This part concerns MgSe (rock salt). Using PBE calculations in the unnamed code, I search for the uniaxial strain along z at which its volume per atom is 21.01 Å³, give or take 0.04 Å³. Runs are possible only at -3, -2.5, -2, -1.5, -1, -0.5, 0, +0.5, +1, +1.5 and +3 %, so the answer has to come from these settings.

My first calculation was at 0 %. The result is 20.89 Å³. The value so far was too low. Since stretching a crystal usually gives it more volume, I moved to +0.5 %, on the side this points to, and obtained 20.99 Å³. That is close enough to the target of 21.01 Å³, and the search ends here.